**Matching a target ionisation energy within films with (110) faces that contain oxygen**

To find a crystal among 10 films with (110) faces that contain oxygen with an ionisation energy of 5.3 eV to within 0.2 eV, sequential r2SCAN calculations were carried out in VASP. The crystal structures had been relaxed with PBE before these calculations. Prior calculations supplied the band gap for the candidates, which is tabulated as follows.

| candidate | crystal structure | film | band gap (eV) |
|---|---|---|---|
| GeSnO4(110) | I4_1md | 9.4 Å | 2.000 |
| Ba2YTaO6(110) | Fm-3m | 12.0 Å | 2.883 |
| GdO(110) | zinc blende | 7.6 Å | 0.420 |
| CdPdO2(110) | Pmna | 3.5 Å | 0.876 |
| Al2O3(110) | C2/m | 8.6 Å | 3.840 |
| Ge6As2N4O3(110) | – | 9 Å, As at the surface | 0.528 |
| HfSiO4(110) | F-43m | 11.7 Å | 1.154 |
| ZnO(110) | rock salt | 10.7 Å | 0.261 |
| SiCO4(110) | C222_1 | 4.5 Å | 7.146 |
| CaO(110) | rock salt | 10.2 Å | 2.703 |

Among films with (110) faces that contain oxygen, a larger band gap had mostly gone with a higher ionisation energy in earlier results, and this was used to select the next candidate.

First, 5.6 eV was obtained for Ge6As2N4O3(110).

The value lay above the target, and the search moved to a smaller band gap. The candidate ZnO(110), with a band gap of 0.261 eV, gave 5.2 eV.

The search among crystals ended here, as this candidate matched the target within the tolerance.